In this exercise, the pressure is varied until the mean nearest-neighbour distance of HfRh3 (Cu3Au type) lies within 0.0020 Å of 2.7387 Å. The mean nearest-neighbour distance is calculated with r2SCAN in VASP 6.6.1. The settings that can be run are 0, 4, 8 and 12 GPa, and nothing in between.

The search begins at 0 GPa, which gives 2.7666 Å. So far the result is too high, and it is known that pressure usually brings the atoms closer together. The search therefore continues with 4 GPa and obtains 2.7520 Å. A straight line through the last two runs reaches the target at about 7.6 GPa. The nearest available setting is 8 GPa, which gives 2.7384 Å. Since this is within the tolerance, no further runs are needed. In total the search took three runs.

All the runs from this section are collected in the following table, in the order they were carried out.

| pressure (GPa) | mean nearest-neighbour distance (Å) |
|---|---|
| 0 | 2.7666 |
| 4 | 2.7520 |
| 8 | 2.7384 |